# The formation energy of GaAl3N4 (Pm) as a function of share of Al replaced by Sc, with a search for a target value

Using PBE in CP2K 2026.2, I searched for the share of Al replaced by Sc that gives GaAl3N4 (Pm) a formation energy of -1.393 eV/atom, within 0.010 eV/atom. I can give results for 0, 33.3, 66.7 and 100 % only, since these are the settings at which runs are possible.

Starting at 0 %, I get -1.172 eV/atom.

At the extreme setting used first, the computed value is too high. The remaining settings lie on a single side, and 33.3 % is taken next. It gives -1.186 eV/atom.

Still short of the target, though on the right track, I continue to 66.7 % and obtain -1.258 eV/atom.

The direction was right, the step too small. At 100 %, further on, I get -1.390 eV/atom.

This result is within the tolerance, which ends the search after four runs.

The table below lists all runs described above, in the order I made them.

```
share replaced (%)  formation energy (eV/atom)
0                                       -1.172
33.3                                    -1.186
66.7                                    -1.258
100                                     -1.390
```